The transverse speed of sound of crystals of space group P4/nmm that contain selenium and the search for a set value

Among 9 crystals of space group P4/nmm that contain selenium, we look for a transverse speed of sound of 2.3 km/s. A deviation of up to 0.1 km/s is accepted. Candidates are calculated one by one with PET-OMAD-S, using UPET.

The table lists the mean nearest-neighbour distance for each candidate. These values come from earlier calculations.

<table>
<tr><th>candidate</th><th>mean nearest-neighbour distance (Å)</th></tr>
<tr><td>RbLiSe</td><td>2.8980</td></tr>
<tr><td>NaLiSe</td><td>2.6884</td></tr>
<tr><td>HfGeSe</td><td>2.7141</td></tr>
<tr><td>ZrSiSe</td><td>2.6710</td></tr>
<tr><td>TiSiSe</td><td>2.5675</td></tr>
<tr><td>HfSnSe</td><td>2.7772</td></tr>
<tr><td>KLiSe</td><td>2.8493</td></tr>
<tr><td>HfSiSe</td><td>2.6616</td></tr>
<tr><td>CsLiSe</td><td>2.9494</td></tr>
</table>

In crystals of space group P4/nmm that contain selenium, mean nearest-neighbour distance and transverse speed of sound mostly move in opposite directions: a larger mean nearest-neighbour distance goes with a lower transverse speed of sound. Earlier results show this, and we use it here.

The first candidate is NaLiSe. Its transverse speed of sound comes out at 2.6 km/s. Since the result is too high, we choose a crystal with a larger mean nearest-neighbour distance. This is HfGeSe, at 2.7141 Å. Its result is 2.6 km/s. The result is above the target. Next: a crystal with a larger mean nearest-neighbour distance, namely HfSnSe (2.7772 Å). Result: 2.3 km/s. So the search ends with this crystal, close enough to 2.3 km/s.